**Which of the crystals that contain bromine has the band gap we want**

The task is to find, among 11 crystals that contain bromine, one with a band gap of 3.352 eV, give or take 0.200 eV. Candidates are calculated one by one with PBEsol in VASP 6.6.1.

The table below gives the mean atomic mass, already known, for each of the candidates.

```
candidate             mean atomic mass (u)
Cs2AuSbBr6 (P4/mmm)                    106
CsLi3Br4 (Pm-3m)                        59
SrHBr (P4/nmm)                          56
NdBrO (P4/nmm)                          80
LiMgHBr2 (P2/m)                         38
KLiBr2 (P4/mmm)                         51
Zn6AsP2Br3 (P2)                         64
Cs2Cd2I3Br3 (R-3m)                     111
Cs3RbIBrCl2 (P4/mmm)                    95
KH2BrCl2O (Pc)                          30
InBr (CsCl type)                        97
```

Among crystals that contain bromine, a higher mean atomic mass has usually gone together with a smaller band gap. That pattern steers the search.

Beginning with KLiBr2, we obtain a band gap of 3.920 eV. Too high, so we turn to a higher mean atomic mass, choosing CsLi3Br4 (59 u), which gives 2.949 eV. A straight line through the last two points suggests a mean atomic mass near 56 u. Of those left, SrHBr (56 u) comes closest, and yields 3.445 eV. This is the crystal being sought, so the search ends here.